The task is to find the share of S replaced by Se at which the lattice parameter a of NbS (WC type) reaches 3.264 Å, within 0.007 Å. Calculations with PBEsol in the unnamed plane-wave code answer it. The search is limited to 0, 25, 50, 75 and 100 %. Runs cannot be made at any other setting.

At 25 %, the first calculation gives 3.306 Å. The result lies above the target. A second setting is needed to see the trend. At 50 %, the value is 3.341 Å. The value moved away from the target. So the search turns round, to 0 %. The result is 3.265 Å. The result meets the target of 3.264 Å within the tolerance. The search stops after three runs.